It is to be found which of 12 crystals that contain oxygen reaches a mean nearest-neighbour distance of 2.1013 Å to within 0.0100 Å. For this, r2SCAN+D3(BJ)-ATM calculations in the unnamed plane-wave code are run on one candidate at a time.

Each candidate is listed below with its mean atomic mass, which was known beforehand.

| candidate | structure | mean atomic mass (u) |
|---|---|---|
| TaAlO4 | C2/m | 45 |
| Ti2AlCuO6 | R3 | 28 |
| Ga2O3 | R-3c | 37 |
| MgZn3Cd2O6 | Cm | 45 |
| MgZnO2 | P3m1 | 30 |
| Zr4HfO10 | Immm | 47 |
| TiSi3O8 | P-4m2 | 22 |
| Sr4TiSnO8 | C2/m | 46 |
| Ga3InO6 | R-3 | 42 |
| LiAuO | I4/mmm | 73 |
| RuO2 | rutile | 44 |
| Ba2LaRuO6 | P-1 | 61 |

Among crystals that contain oxygen, a higher mean atomic mass has mostly been found together with a larger mean nearest-neighbour distance in earlier results. The choice of the next candidate is guided by this. A first calculation was made for MgZnO2, giving 1.9660 Å. The value is too low. The search moves to a higher mean atomic mass. For Ga3InO6, with 42 u, the result is 1.9503 Å. The result for Ga3InO6 moved away from the target, against the rule of thumb, so the mean atomic mass is evidently not all that counts. The search was continued. To bring the result up, a candidate with a higher mean atomic mass is needed. The next calculation is for Ba2LaRuO6, with a mean atomic mass of 61 u, and gives 2.1544 Å. The last result lies above the target, which points to a crystal with a lower mean atomic mass. Zr4HfO10, at 47 u, produces 2.1935 Å. With Zr4HfO10, the result moved in the wrong direction, contrary to the rule of thumb. The mean atomic mass alone is evidently not decisive, and the search was carried on. Since the result was too high, RuO2 was chosen next for its lower mean atomic mass of 44 u. A value of 1.9317 Å was obtained. Since the result was too low, Sr4TiSnO8 was chosen next for its higher mean atomic mass of 46 u. A value of 2.1080 Å was obtained. The result matches the target, 2.1013 Å, and this crystal is accepted. The search is completed after six runs.